We ask at which thickness of a hydrogen-capped film with (110) faces the ionisation energy of SiGe (zinc blende) reaches 4.48 eV within 0.03 eV, and answer this with PBEsol calculations in Quantum ESPRESSO 7.5. We compute this quantity only at 3.9, 5.9, 7.9 and 9.8 Å.

At 7.9 Å, the calculation yields 4.54 eV.

Being too high, this result needs a second run to indicate the direction. At 3.9 Å, we obtain 4.97 eV.

We reverse direction and run at 9.8 Å, because the last step led away from the target, and obtain 4.47 eV.

This run satisfies the tolerance and completes the search.

The complete set of runs, in the order we ran them, is as follows.

```
thickness (Å)	ionisation energy (eV)
7.9	4.54
3.9	4.97
9.8	4.47
```